The target is a band gap of 6.59 eV for BaF2 (fluorite), with a tolerance of 0.01 eV. The setting to be varied is the biaxial strain in the (111) plane. All runs use LDA in FLEUR. The geometries were not relaxed with the same method. They had been relaxed with PBEsol in advance. Calculations are available only at the following settings: -3, -2, -1 and 0 %.

The first setting is 0 %. It gives 6.51 eV. The value from the first run is too low. That run used the outermost setting, so nothing lies further in that direction. We therefore turn to -1 %, and obtain 6.55 eV. A straight line through the last two runs reaches the target at about -2.0 %. The nearest available setting is -2 %. It gives 6.59 eV. This is within the tolerance. No further run is needed.